We search 11 crystals with the cubic perovskite structure for a maximum zone-centre phonon frequency without LO shift of 105.7 cm⁻¹, within 20.0 cm⁻¹, and calculate the maximum zone-centre phonon frequency without LO shift for one candidate at a time with PBEsol in GPAW 26.7.0.

The table below lists the bulk modulus for each candidate, taken from earlier calculations.

| candidate | bulk modulus (GPa) |
|---|---|
| CsHgCl3 | 34.72 |
| MgTiO3 | 194.40 |
| SrPbO3 | 124.02 |
| KCuH3 | 62.78 |
| SrGeS3 | 68.37 |
| PbTiO3 | 191.26 |
| CsGeCl3 | 31.62 |
| CsSnCl3 | 26.15 |
| KTaO3 | 202.40 |
| TlPbI3 | 18.21 |
| BaSiO3 | 198.77 |

Earlier results for crystals with the cubic perovskite structure show that those with a higher bulk modulus mostly have a higher maximum zone-centre phonon frequency without LO shift. I use this to guide the choice.

1. The first candidate is CsSnCl3, and its maximum zone-centre phonon frequency without LO shift is 81.3 cm⁻¹.
2. This is below the target, so we pick a crystal with a higher bulk modulus next: CsHgCl3, with a bulk modulus of 34.72 GPa. It gives 225.0 cm⁻¹.
3. To bring the result down, we look for a crystal with a lower bulk modulus. CsGeCl3, at 31.62 GPa, gives 114.5 cm⁻¹.

The result falls within the tolerance, so this is the crystal the search is after.